The aim is to find, among 13 crystals that contain gallium, a crystal whose volume per atom is 21.81 Å³ to within 0.60 Å³. The volume per atom was computed with r2SCAN in the unnamed plane-wave code, one candidate at a time.

We list below the mean atomic mass of all candidates, which is known beforehand.

```json
[
  {"candidate": "Al2GaAs3 (P3m1)", "mean atomic mass (u)": 58.08},
  {"candidate": "Sr2GaOsO6 (Fm-3m)", "mean atomic mass (u)": 53.12},
  {"candidate": "Gd2GaAu2P (P-6m2)", "mean atomic mass (u)": 134.86},
  {"candidate": "LaScAlGaO6 (R3)", "mean atomic mass (u)": 37.66},
  {"candidate": "GaAuTe2 (I-42d)", "mean atomic mass (u)": 130.47},
  {"candidate": "Cs2LiGaF6 (P-3m1)", "mean atomic mass (u)": 45.65},
  {"candidate": "AlGaO3 (I4/mcm)", "mean atomic mass (u)": 28.94},
  {"candidate": "AlGaS5 (I-4)", "mean atomic mass (u)": 36.71},
  {"candidate": "GaIn2N3 (I-4m2)", "mean atomic mass (u)": 56.90},
  {"candidate": "Ga6SbP5 (P3m1)", "mean atomic mass (u)": 57.91},
  {"candidate": "AlGa5As6 (R3)", "mean atomic mass (u)": 68.76},
  {"candidate": "Ga4SbAsP2 (I-42m)", "mean atomic mass (u)": 67.19},
  {"candidate": "Na9Ga4 (Cmcm)", "mean atomic mass (u)": 37.37}
]
```

In earlier results for crystals that contain gallium, the mean atomic mass and the volume per atom mostly rise together, so that a higher mean atomic mass goes with a larger volume per atom. We use this to pick candidates.

For the first candidate, GaIn2N3, the calculation yields a volume per atom of 14.08 Å³. This is below the target, so we turned to AlGa5As6, whose mean atomic mass of 68.76 u is higher. Its result is 22.78 Å³. From the last two results, a straight line suggests a mean atomic mass of about 67.44 u. The nearest candidate still available is Ga4SbAsP2, with 67.19 u, and its result is 22.83 Å³. The rule of thumb fails for Ga4SbAsP2, whose result lies further from the target. The mean atomic mass alone does not determine the outcome, so we proceed with further candidates. Since the result is too high, we moved to a lower mean atomic mass and calculated Al2GaAs3 (58.08 u), obtaining 22.84 Å³. The result for Al2GaAs3 moved away from the target, against the rule of thumb, so the mean atomic mass is not all that matters here. The search continues nonetheless. Since the result is too high, we moved to a lower mean atomic mass and calculated Ga6SbP5 (57.91 u), obtaining 21.57 Å³. The search is complete: this is the crystal being looked for.